# Finding a crystal with a set formation energy among crystals of space group P4/mmm

We search 12 crystals of space group P4/mmm for a formation energy of −0.5155 eV/atom, within 0.0800 eV/atom, running WC in SIESTA for one candidate at a time.

Earlier calculations give the following values of mean nearest-neighbour distance for the candidates:

```
candidate  mean nearest-neighbour distance (Å)
LaSnPb2                                 3.4376
NaCuO                                   2.0068
NaTi2BiO6                               2.0799
Ta3Ru5W2                                2.7147
ScTaPb2O6                               2.1369
RbLaSn2S6                               2.7165
TiVPb2O6                                2.0992
La2NiSiS6                               2.4495
HfTiPb2O6                               2.1436
K2TaNbS6                                2.6058
Na2TiCrO6                               1.9965
Rb2AgSbI6                               3.1199
```

Earlier results for crystals of space group P4/mmm point to a trend. A larger mean nearest-neighbour distance mostly comes with a higher formation energy, so we pick candidates accordingly.

For ScTaPb2O6, the first crystal calculated, the formation energy is −2.5739 eV/atom. That's too low, so next is a crystal with a larger mean nearest-neighbour distance: Rb2AgSbI6, at 3.1199 Å. It gives −1.1042 eV/atom. The result is below the target, which points to a crystal with a larger mean nearest-neighbour distance. For LaSnPb2, with a mean nearest-neighbour distance of 3.4376 Å, the value obtained is −0.5243 eV/atom. This crystal meets the target, and the search ends after three runs.